**A wanted lattice parameter b for SnO2 (Pbcn), reached by changing the share of Sn replaced by Si**

Search over share of Sn replaced by Si for SnO2 (Pbcn). Target lattice parameter b: 5.0486 Å within 0.0400 Å. Each run is an r2SCAN calculation in the unnamed plane-wave code. The choice is limited to 0, 25, 50, 75 and 100 %. Runs at other settings are not possible.

The first run is at 75 %. It gives 5.1996 Å. This is too high. One run does not show which way to go, so a second run is made at 100 %. It gives 5.0301 Å. Target met: 100 % gives 5.0301 Å. Runs made: two runs.